**Searching point defects in crystals that contain bismuth for a target substitution energy**

This search goes through 13 point defects in crystals that contain bismuth one at a time, calculating the substitution energy with PET-OMat-S+D3(BJ) in UPET, until one reaches -1.1 eV within 0.1 eV. From earlier calculations, the candidates have the following distances to the site's neighbours:

| candidate | crystal structure | defect | mean distance to neighbours (Å) |
|---|---|---|---|
| BiIO | P4/nmm | Sn-doped, cell of 24 atoms | 2.32 |
| BiSb3Te3S3 | – | Mg-doped, sheet, cell of 20 atoms | 2.79 |
| BiSeI | Pnma | S-doped, cell of 24 atoms | 2.71 |
| BiSb3Te3Se3 | R3m | As-doped, cell of 30 atoms | 2.79 |
| BiSbSe2Br2 | P2_1/m | As-doped, cell of 24 atoms | 2.72 |
| NaBiF4 | R-3m | Zn-doped, cell of 24 atoms | 2.32 |
| BiSbTeSe2 | R3m | Br-doped, cell of 35 atoms | 3.04 |
| BiSb3Te6 | P1 | Cl-doped, cell of 30 atoms | 3.19 |
| Bi2BrClO2 | P4mm | Pb-doped, cell of 24 atoms | 2.52 |
| Na3Bi | Fm-3m | Sb-doped, cell of 32 atoms | 3.21 |
| Mg6BiSbAs2 | Fmm2 | Ge-doped, cell of 50 atoms | 2.62 |
| Bi2Sb2Te3Se3 | R3m | As-doped, cell of 40 atoms | 2.76 |
| BiSb3Te5Se | R3m | P-doped, cell of 40 atoms | 2.72 |

Among earlier results for point defects in crystals that contain bismuth, those with a larger distance to the site's neighbours mostly have a lower substitution energy, which guides the choice here. For Br-doped BiSbTeSe2, the first candidate, the substitution energy is -0.5 eV. Above the target, hence a larger distance to the site's neighbours: Cl-doped BiSb3Te6, with 3.19 Å, gives -1.1 eV. So this is the one, and the search is complete after two runs.